The runs below search 14 crystals that contain bromine for one with a band gap of 2.307 eV, within 0.100 eV. Candidates are taken in turn, and each is calculated with PBE in GPAW.

Values of the mean nearest-neighbour distance for all candidates, taken from earlier calculations, appear in the following table.

<table>
<tr><th>candidate</th><th>structure</th><th>mean nearest-neighbour distance (Å)</th></tr>
<tr><td>K2PtBr4</td><td>P4/mmm</td><td>2.75</td></tr>
<tr><td>TlBr</td><td>rock salt</td><td>3.38</td></tr>
<tr><td>Rb2Ge2H5Br</td><td>P4/mmm</td><td>2.35</td></tr>
<tr><td>CuAgBr2</td><td>R3m</td><td>2.54</td></tr>
<tr><td>Cu3AuBr4</td><td>I4/mmm</td><td>2.68</td></tr>
<tr><td>Cs2SnBr6</td><td>Fm-3m</td><td>2.95</td></tr>
<tr><td>CsRbSnBrCl5</td><td>Imm2</td><td>2.78</td></tr>
<tr><td>Cs2LiLaBr6</td><td>Fm-3m</td><td>3.05</td></tr>
<tr><td>Ag2BrF</td><td>R-3m</td><td>2.64</td></tr>
<tr><td>Cs2Sn2Br3Cl3</td><td>Pmmm</td><td>3.08</td></tr>
<tr><td>SrAgSeBr</td><td>P4/nmm</td><td>2.95</td></tr>
<tr><td>Cs2AgSbBr6</td><td>Fm-3m</td><td>3.07</td></tr>
<tr><td>Rb2BrF</td><td>P4/mbm</td><td>2.97</td></tr>
<tr><td>LaYBr3Cl3</td><td>P-6</td><td>2.94</td></tr>
</table>

In earlier results for crystals that contain bromine, a larger band gap mostly appears together with a larger mean nearest-neighbour distance, and the search used this relation to decide which candidates to calculate.

For LaYBr3Cl3, the first crystal tried, the result is 3.390 eV.

Being above the target, this calls for a smaller mean nearest-neighbour distance. The next candidate is therefore K2PtBr4, whose mean nearest-neighbour distance of 2.75 Å leads to 1.405 eV.

A linear estimate from the last two results suggests a mean nearest-neighbour distance of about 2.84 Å. Among the crystals not yet calculated, CsRbSnBrCl5 is the closest, at 2.78 Å, and its result is 2.229 eV.

That result matches the target of 2.307 eV, so this crystal is the one that was sought.